### Searching crystals of three elements for a target mean nearest-neighbour distance

To find a crystal among 12 crystals of three elements with a mean nearest-neighbour distance of 2.5519 Å to within 0.0300 Å, sequential LDA+U calculations were carried out in VASP. The table below gives the known mean atomic mass of each candidate.

```
candidate  structure  mean atomic mass (u)
Sc2Ti2Se7       C2/m                    67
CrNiF4          Cmmm                    31
GeSO          P4/nmm                    40
Sc2Ti2S7        C2/m                    37
Zr3TiO8         C222                    37
CaMgO2          R-3m                    24
ZrTi3O8         C222                    30
Mg2TeS         P-4m2                    52
HgCdSe2           Cm                   118
W2MoO9          Cmmm                    51
Sc2Ti2O7        C2/m                    27
ZrTiO4         I-4m2                    34
```

Earlier results for crystals of three elements showed that those with a higher mean atomic mass mostly had a larger mean nearest-neighbour distance. This trend guided the choice of candidates.

1. The first candidate was CaMgO2, with a calculated mean nearest-neighbour distance of 2.1926 Å.
2. The result fell short of the target, so a candidate with a higher mean atomic mass was calculated next. For Mg2TeS, with 52 u, the result was 2.5346 Å.

This crystal was therefore identified as the one sought, and the search ended after two runs.